We sought, among 12 crystals of space group P4/mmm, a crystal with a transverse speed of sound of 3.5 km/s to within 0.1 km/s. Candidates were calculated one after another with PBEsol using the unnamed plane-wave code.

For each candidate, the mean nearest-neighbour distance is already available from earlier calculations and is given in the table below.

```
candidate  mean nearest-neighbour distance (Å)
BaSrSbCl                                  3.27
ZrTaCN                                    2.23
TiAlMo2                                   2.62
Gd4BiSbN4                                 2.50
ZrGeN2                                    2.27
Ti4CN3                                    2.10
TiAl5Ir                                   2.58
Al5RhW2                                   2.69
Ca2TiFeO6                                 2.02
Ta3Nb                                     2.84
Ti2Pb2O5                                  2.12
VCu3                                      2.49
```

Earlier results establish a tendency within crystals of space group P4/mmm: those with a larger mean nearest-neighbour distance mostly have a lower transverse speed of sound. The candidates were chosen with this in mind.

The search started with Al5RhW2, whose transverse speed of sound comes out as 3.0 km/s. As the result falls short of the target, we turned to a crystal with a smaller mean nearest-neighbour distance, namely TiAl5Ir (2.58 Å), which yields 3.5 km/s. With the tolerance met, this crystal is identified as the one sought.